**Which of the crystals of space group Fm-3m has the wanted net spin moment per atom**

Which of these 12 crystals of space group Fm-3m has a net spin moment per atom of 0.263 μB, within 0.040 μB? We find out by calculating one candidate after another with PBE in VASP 6.6.1.

Here is the density of states near the Fermi level of each candidate, known from earlier calculations:

\begin{tabular}{lr}
\hline
candidate & DOS within 0.2 eV of the Fermi level (states/eV per atom) \\
\hline
Ba2TaRuO6 & 0.36 \\
Y2TiAlO6 & 0.42 \\
Fe3Ge & 0.83 \\
FeNi7 & 1.25 \\
Y2MnFeO6 & 0.27 \\
Sr2CoWS6 & 0.47 \\
Cs2NaMnF6 & 0.50 \\
FeAg3 & 0.80 \\
La2CrFeO6 & 0.53 \\
AlFe6SbN2 & 0.98 \\
Sr2HfFeO6 & 0.38 \\
Mg7Mn & 0.68 \\
\hline
\end{tabular}

For crystals of space group Fm-3m, earlier results point one way: a higher density of states near the Fermi level mostly comes with a larger net spin moment per atom. The choice of candidate follows this. Ba2TaRuO6 first. Its net spin moment per atom is 0.100 μB. The result is below the target, so we move to a higher density of states near the Fermi level. Sr2CoWS6 has 0.47 states/eV per atom and gives 0.128 μB. A linear estimate puts the required density of states near the Fermi level at about 1.00 states/eV per atom. Among the remaining crystals AlFe6SbN2, at 0.98 states/eV per atom, is nearest. Its result is 1.078 μB. On a straight line through the last two points, the target needs a density of states near the Fermi level of roughly 0.54 states/eV per atom. Nearest among those left: La2CrFeO6, at 0.53 states/eV per atom. It gives 0.740 μB. Too high. So next a crystal with a lower density of states near the Fermi level: Cs2NaMnF6, whose density of states near the Fermi level is 0.50 states/eV per atom. It gives 0.400 μB. After five runs, the search ends without a match. The rule behind the search, together with the results, puts the density of states near the Fermi level of the wanted crystal between 0.47 states/eV per atom and 0.50 states/eV per atom, and no candidate we have not yet tried lies in that interval. The nearest result was for Sr2CoWS6, with 0.128 μB.